Finding the biaxial strain in the (0001) plane that gives SnC (P6_3mc) a chosen volume per atom

Which biaxial strain in the (0001) plane gives SnC (P6_3mc) a volume per atom of 17.4 Å³? The tolerance is 0.1 Å³. Runs with PBE in ABINIT 10.8.3 settle this. Each run must use one of the settings 0, +1.2, +2.4 and +3.6 %.

Starting at +2.4 % gives a value of 17.1 Å³.

It is known that stretching a crystal usually gives it more volume. The value reached so far is too low. The next run therefore uses +3.6 %. Its result is 17.5 Å³.

The result matches the target of 17.4 Å³ within the tolerance. The search stops after two runs.

By interpolation, the value of 17.4 Å³ lies at about +3.30 %.